### Determination of the strain along [010] under uniaxial stress required for a target transverse strain in W3MoO12 (Pmm2)

Calculations at the r2SCAN level with the unnamed plane-wave code were used to find the strain along [010] under uniaxial stress for which the transverse strain of W3MoO12 (Pmm2) equals 0.6 % to within 0.1 %. The available settings are restricted to -3, -1.5, +1.5 and +3 %.

The search was started at +3 %, where -1.1 % was found.

The value obtained so far was too low. Since a crystal that is stretched in one direction usually shrinks across it, the search moved to -1.5 %, which gave 0.6 %. At -1.5 %, the value of 0.6 % agrees with the target of 0.6 %, so no further runs were needed beyond these two runs.